Matching a required shear modulus among crystals of three elements

Goal: a shear modulus of 93.33 GPa, within 3.00 GPa, among 9 crystals of three elements. Candidates are run singly with PET-OMat-S in UPET. The table lists the volume per atom of every candidate, taken from earlier calculations.

```
candidate,structure,volume per atom (Å³)
Al3InNi4,Im-3m,13.0
Sc4GaN5,I4/m,11.3
Sc5Ga2N7,R-3m,11.0
Si3Pb2C5,P3m1,13.6
Ca3SeS2,P-3m1,24.4
FeCoNi2,P4mm,11.0
CaAg2Pt3,Cmmm,19.7
NbAl3Ni2,P4/mmm,13.6
TiWSi2,Pmc2_1,14.5
```

The choice is guided by earlier results for crystals of three elements: where the volume per atom is larger, the shear modulus is mostly lower.

1. The search starts with Ca3SeS2: shear modulus is 36.17 GPa.
2. The value is too low. TiWSi2, whose volume per atom is smaller at 14.5 Å³, gives 91.30 GPa.

This is close enough to 93.33 GPa. The crystal sought has been found after two runs.